Here we have 12 crystals of space group P-6m2, and we want the one whose formation energy is -0.2904 eV/atom, give or take 0.0500 eV/atom. The formation energy of each candidate gets calculated with PBE in Quantum ESPRESSO 7.5, one after the other. The table below lists the mean nearest-neighbour distance of each candidate, known from earlier calculations.

<table>
<tr><th>candidate</th><th>mean nearest-neighbour distance (Å)</th></tr>
<tr><td>V6AlSiC4</td><td>2.128</td></tr>
<tr><td>Zr2HfTiN4</td><td>2.240</td></tr>
<tr><td>AlPb3</td><td>3.224</td></tr>
<tr><td>InNi3AgBi</td><td>2.659</td></tr>
<tr><td>ZrHfC2</td><td>2.333</td></tr>
<tr><td>SrTiN2</td><td>2.285</td></tr>
<tr><td>Ag2BiSb</td><td>2.883</td></tr>
<tr><td>SrAlSi</td><td>2.782</td></tr>
<tr><td>HfWC2</td><td>2.155</td></tr>
<tr><td>Sc6BiSb</td><td>3.163</td></tr>
<tr><td>TaNb2N3</td><td>2.232</td></tr>
<tr><td>GaInCu2Pd2</td><td>2.577</td></tr>
</table>

So for crystals of space group P-6m2, earlier results say the mean nearest-neighbour distance and the formation energy mostly rise together. A larger mean nearest-neighbour distance tends to mean a higher formation energy, and we pick on that basis. We start with TaNb2N3, whose formation energy comes out as -1.1647 eV/atom. Below the target. Next is Ag2BiSb, whose mean nearest-neighbour distance is larger at 2.883 Å, giving 0.0824 eV/atom. Taking a straight line through the last two results, the target lands at a mean nearest-neighbour distance near 2.688 Å, so we try InNi3AgBi, at 2.659 Å, and get 0.2328 eV/atom. Here the rule of thumb fails, since InNi3AgBi ends up further from the target, so something besides the mean nearest-neighbour distance plays a part. Being too high, this points towards a smaller mean nearest-neighbour distance. The candidate SrTiN2, with a mean nearest-neighbour distance of 2.285 Å, gives -0.3953 eV/atom. A straight line through the last two results puts the target at a mean nearest-neighbour distance of about 2.347 Å. Of the candidates left, ZrHfC2 is nearest, at 2.333 Å, and gives -0.7802 eV/atom. So ZrHfC2 is a step the wrong way, which tells us there's more to this than the mean nearest-neighbour distance. Because the result was too low, I looked for a larger mean nearest-neighbour distance and chose GaInCu2Pd2 at 2.577 Å. I got -0.2872 eV/atom. This is the crystal that meets -0.2904 eV/atom, and we stop.